Question: which of 14 crystals that contain sulfur has a minimum direct gap of 0.779 eV, within 0.030 eV? Minimum direct gap was calculated one candidate at a time with PBE in VASP. The input structures are rVV10-relaxed. For guidance, the known mean atomic mass of every candidate is listed below.

\begin{tabular}{lrr}
\hline
candidate & structure & mean atomic mass (u) \\
\hline
SnSO4 & Pnma & 36 \\
Ge2Sn2TeSe2S & Pm & 88 \\
ScGeSbS4 & R3m & 53 \\
Pb2SeS & Amm2 & 131 \\
Ge4TeSe2S & Pm & 76 \\
HfPtSe2S2 & P2/m & 99 \\
Sn4TeSeS2 & Pm & 93 \\
InGe2SbS5 & P3m1 & 60 \\
Pb4TeSeS2 & Pm & 137 \\
Ge2SeS & Pmn2\_1 & 64 \\
GeSnS2 & Pmn2\_1 & 64 \\
Sc2Ge2S5 & P-3m1 & 44 \\
Ge2Pb2TeSe2S & Pm & 110 \\
ScInGeS4 & R3m & 52 \\
\hline
\end{tabular}

Previous results for crystals that contain sulfur say that a higher mean atomic mass mostly means a smaller minimum direct gap, at least within this group. The search relies on that.

1. I started with Ge2Sn2TeSe2S. Result: 0.730 eV.
2. Too low. Moving to a lower mean atomic mass, I ran Ge4TeSe2S (mean atomic mass 76 u) and got 0.746 eV.
3. From a straight-line estimate the target should lie at a mean atomic mass of about 51 u. Next is ScInGeS4 (52 u), giving 1.014 eV.
4. Too high, so next a crystal with a higher mean atomic mass: InGe2SbS5 (60 u), which gives 0.766 eV.

This crystal meets the target within the tolerance. Total: four runs.